**Picking out a crystal of wanted band gap on the k-point mesh from crystals that contain fluorine**

Among 9 crystals that contain fluorine, we look for a band gap on the k-point mesh of 3.5 eV within 0.1 eV. Candidates are run one after another with PBE+U in VASP 6.6.1. A gap below 0.1 eV counts as zero. Below, each candidate is listed with its formation energy from earlier calculations.

```
candidate           formation energy (eV/atom)
KNa3Cr2F12 (P-4m2)                      -2.856
KCoPtF5 (Imma)                          -2.178
FeWO3F2 (Cmcm)                          -2.344
Fe3BiF12 (Im-3m)                        -2.647
LiFe2PbF9 (C2/c)                        -2.751
LiNiCu2F7 (C2/c)                        -2.118
KCo2SnF9 (C2/c)                         -2.445
V2SeO4F2 (Imma)                         -2.301
K2CrTlF6 (Fm-3m)                        -2.862
```

For crystals that contain fluorine, earlier results mostly pair a higher formation energy with a smaller band gap on the k-point mesh. Candidates are picked with this in mind.

1. First up is KCo2SnF9: 1.1 eV.
2. Too low. Moving to a lower formation energy, we try KNa3Cr2F12 (-2.856 eV/atom) and get 1.8 eV.
3. Since the result falls short, the next pick has a lower formation energy: K2CrTlF6 at -2.862 eV/atom, yielding 3.8 eV.

After three runs, no untried candidate has a formation energy between -2.862 eV/atom and -2.856 eV/atom, which is the range where the results and the search rule place the wanted crystal. Closest was K2CrTlF6, with 3.8 eV.